A target band gap among crystals of space group P3m1

We look for a crystal among 8 crystals of space group P3m1 whose band gap is 4.32 eV, to within 0.03 eV. Each candidate is calculated in turn, using M06-2X in VASP 6.6.1. The geometries used here come from an earlier relaxation with r2SCAN.

For every candidate, the mean atomic mass is known in advance. It is listed below.

| candidate | mean atomic mass (u) |
|---|---|
| AlGaTlP3 | 65.7 |
| Al5GaSb6 | 77.9 |
| Hg3Se2S | 132.0 |
| Al5GaAs6 | 54.5 |
| Al5GaN6 | 24.1 |
| AlGaInP3 | 50.7 |
| Al5GaP6 | 32.5 |
| Cd3Se2S | 87.9 |

Within crystals of space group P3m1, the mean atomic masses and band gaps from earlier results mostly move in opposite directions. A higher mean atomic mass thus points to a smaller band gap. This guides which candidate is tried next.

Candidate one is Al5GaSb6. Its calculated band gap is 3.48 eV. This is too low. A crystal with a lower mean atomic mass is next: Al5GaAs6, with 54.5 u. It gives 4.12 eV. A straight line through the last two results puts the target at a mean atomic mass of about 47.2 u. Of the crystals left, AlGaInP3 comes nearest with 50.7 u, and it gives 4.16 eV. Too low, so we move to a lower mean atomic mass. The candidate is Al5GaP6, at 32.5 u. The calculation yields 4.30 eV. The tolerance is met by this crystal. The search took four runs in total.